# Which of the films with (100) faces has the wanted work function?

Here the question was which of 14 films with (100) faces reaches a work function of 5.6 eV, to within 0.1 eV. The candidates were done one after another with LDA in SIESTA 5.4.2. We already have the mean nearest-neighbour distance of each candidate from previous calculations. They are:

| candidate | crystal structure | film | mean nearest-neighbour distance (Å) |
|---|---|---|---|
| Ru2SeO3(100) | – | 9 Å, Se at the surface | 1.9947 |
| Zr9Si4C2(100) | – | 11 Å, C at the surface | 2.3959 |
| CaPd2Si2(100) | I4/mmm | 6.2 Å | 2.4969 |
| NiAs2(100) | Pnnm | 11.8 Å | 2.2825 |
| Al4CuRu(100) | I422 | 12.0 Å | 2.4811 |
| Ir2SO3(100) | – | 9 Å, S at the surface | 1.9858 |
| Ir2SeO3(100) | – | 9 Å, Se at the surface | 2.0065 |
| Ni3Pt2(100) | – | 8 Å, Pt at the surface | 2.4764 |
| Co2PdRe3B3(100) | – | 8 Å, Pd at the surface | 2.1332 |
| InSb(100) | I-4m2 | 14.5 Å | 2.9627 |
| BaNiAgP2(100) | I-4m2 | 4.1 Å | 2.3982 |
| Ta3B2(100) | – | 9 Å, Ta at the surface | 2.1595 |
| NiIrSi2(100) | Pmn2_1 | 7.0 Å | 2.2821 |
| Ca2Au2Pb(100) | P4/mbm | 11.9 Å | 2.9016 |

A helpful pattern from earlier work on films with (100) faces is that those with a larger mean nearest-neighbour distance mostly have a smaller work function. We can use that to decide which candidate to try.

I started with Co2PdRe3B3(100), which gives 5.4 eV.

The value is too low. Going to a smaller mean nearest-neighbour distance leads to Ir2SeO3(100) at 2.0065 Å, which gives 5.3 eV.

The rule of thumb did not hold for Ir2SeO3(100), whose value moved away from the target. The mean nearest-neighbour distance is only part of the picture, and the search goes on. Since the value falls short, the next candidate is Ir2SO3(100), whose mean nearest-neighbour distance of 1.9858 Å is smaller. The result is 5.6 eV.

This is close enough to the target of 5.6 eV, so the search ends here, after three runs.